## A target band gap among crystals of space group P-31m

A band gap of 3.082 eV, within 0.100 eV, is the target for a search among 8 crystals of space group P-31m. Each candidate is calculated in turn with LAK in VASP. The calculations were performed on structures relaxed in advance with PBEsol.

Known values of mean atomic mass for all candidates are given in the following table.

```
candidate  mean atomic mass (u)
Nb6CN2                     66.4
NiAuSn2                   123.3
Li2ZrF6                    24.3
CdAs2O6                    39.8
HgAs2O6                    49.6
AuPdSn2                   135.2
CuAuSn2                   124.5
PbAs2O6                    50.3
```

A trend is known from earlier results for crystals of space group P-31m: a higher mean atomic mass mostly goes with a smaller band gap. It is applied here to guide the choice.

The band gap of PbAs2O6, taken first, comes out as 2.977 eV.

As the last value lies below the target, HgAs2O6, with a lower mean atomic mass of 49.6 u, follows. It yields 1.550 eV.

Contrary to the rule of thumb, the value for HgAs2O6 lies further from the target. The mean atomic mass is therefore not the only factor, and the search goes on. A lower mean atomic mass is sought because the last value is too low. The candidate Li2ZrF6 (24.3 u) is taken and gives 7.545 eV.

A straight-line estimate through the last two results gives a mean atomic mass of about 43.1 u. The nearest remaining candidate, CdAs2O6 at 39.8 u, yields 3.079 eV.

The target of 3.082 eV is met, so this is the crystal that was looked for.